## Matching a wanted formation energy among crystals that contain ruthenium

The task: find among 9 crystals that contain ruthenium one whose formation energy is -0.219 eV/atom, within 0.040 eV/atom. I worked through the candidates one at a time with PBE in CP2K. The table gives the mean atomic mass of each candidate, which I knew beforehand:

```
candidate	structure	mean atomic mass (u)
TiNb3Ru5Mo	Pm	93
RuRe	P-3m1	144
BaRu2PbO6	Imm2	64
VPtRu3Si5	P4mm	69
Ta2IrRuO8	Cmmm	65
CoRu3Si8	Pm-3m	49
Ti4NbRuC3N3	Pm	39
Ni3RuSi2Ge2	Pm	60
RuOsAs4	P2/m	98
```

Among crystals that contain ruthenium, earlier results suggest that a higher mean atomic mass mostly goes with a higher formation energy. That gave me a way to choose.

The first candidate is Ta2IrRuO8, and its formation energy comes out as -1.891 eV/atom. Falling short of the target, I turned to a crystal with a higher mean atomic mass, RuRe at 144 u. It gives -0.037 eV/atom. Since the value is too high, I chose RuOsAs4, with a mean atomic mass of 98 u, which is lower. The result is -0.244 eV/atom. That meets the target of -0.219 eV/atom, so this crystal is the one.